### A target Young's modulus among crystals of three elements

This part of the data set looks for a crystal among 10 crystals of three elements whose Young's modulus is 303.7 GPa, to within 10.0 GPa. Candidates are calculated one after the other with PBE in the unnamed plane-wave code.

The following table lists the candidates together with their volume per atom, which earlier calculations had already provided.

| candidate | structure | volume per atom (Å³) |
|---|---|---|
| Mg5ZnSe6 | R3 | 26.365 |
| TaNb3P4 | C2 | 15.967 |
| MnCo2Si | Heusler | 11.141 |
| Ga5InP6 | Cm | 21.759 |
| Hf3CN2 | I4/mmm | 12.045 |
| Ag3Br2Cl | P-3m1 | 23.957 |
| LiCuCl2 | P3m1 | 20.416 |
| LiZnAs | half-Heusler | 17.696 |
| TaSO | Cmmm | 15.594 |
| ScAlO3 | P4/mbm | 9.629 |

Earlier results for crystals of three elements show that those with a larger volume per atom mostly have a lower Young's modulus, and this guided the choice of candidates. The search begins with LiZnAs, and the calculation gives 96.9 GPa. Since the value lies below the target, the search moves to a smaller volume per atom and takes ScAlO3 (9.629 Å³), which yields 299.3 GPa. That result matches the target of 303.7 GPa, so this crystal is the one that was sought.